Screening crystals that contain tellurium by band gap: a guide for beginners

In this example we have 11 crystals that contain tellurium and want to find one whose band gap is 0.7 eV, within 0.1 eV. The band gap is calculated for one candidate at a time, using r2SCAN+D3(BJ) in GPAW. Before these calculations, the crystal structures had already been relaxed with a different method, PBEsol.

Before calculating anything, we collect the known mean atomic mass of every candidate in a table.

```
candidate           mean atomic mass (u)
HgZnTe2 (P-4m2)                   130.29
Zn3HgTe2SeS (P3m1)                 95.37
Li2TeO4 (Cmcm)                     29.35
AlInCu2Te4 (I-4)                   97.41
Li8Te3S (Pm-3m)                    39.20
MgTe (zinc blende)                 75.95
HgTe (zinc blende)                164.09
ZnTe (P6_422)                      96.49
GaCuTe2 (I-42d)                    97.12
Mg2Hg2Te3Se (Pm)                  113.95
Zn3TeSe2 (P-3m1)                   80.28
```

Earlier results for crystals that contain tellurium show that those with a higher mean atomic mass mostly have a smaller band gap, and we can use this to guide our choice.

We begin with HgTe, whose band gap comes out as 0.0 eV. This is too low, so we next try a crystal with a lower mean atomic mass: HgZnTe2, whose mean atomic mass is 130.29 u. It gives 0.7 eV. This crystal therefore meets the target of 0.7 eV within the tolerance, and the search stops after two runs.